This search looks for the share of P replaced by As that gives GaP (zinc blende) a lattice parameter a of 5.75 Å, to within 0.01 Å. Each run is a PBE calculation in Quantum ESPRESSO. The possible settings are 0, 25, 50, 75 and 100 %. Values between them were not calculated.

The first run is made at 25 %. The result is 5.57 Å.

This is too low. One run does not show which way to go. A second run is made at 0 %. It gives 5.51 Å.

By a linear estimate, the target lies at about 100 %. The run is made at 100 %, the nearest possible setting. It yields 5.75 Å.

This is close enough to the target. The search took three runs in all.